For WB (Cmcm), the pressure is sought at which the mean nearest-neighbour distance equals 2.083 Å within a tolerance of 0.002 Å. The mean nearest-neighbour distance is calculated with r2SCAN using VASP. Calculations are available only at 0, 5, 10 and 20 GPa.

Starting at 0 GPa, the calculation gives 2.094 Å. Because pressure usually brings the atoms closer together, a value that is too high points to 10 GPa as the next setting. This run gives 2.076 Å.

On a linear estimate from the last two points, the target would be met at about 6.1 GPa. A run at 5 GPa, the nearest setting available, gives 2.084 Å. The result meets the target of 2.083 Å within the tolerance, so the search stops after three runs.

All runs are listed in the following table in the order of their execution.

```
pressure (GPa)  mean nearest-neighbour distance (Å)
0                                             2.094
10                                            2.076
5                                             2.084
```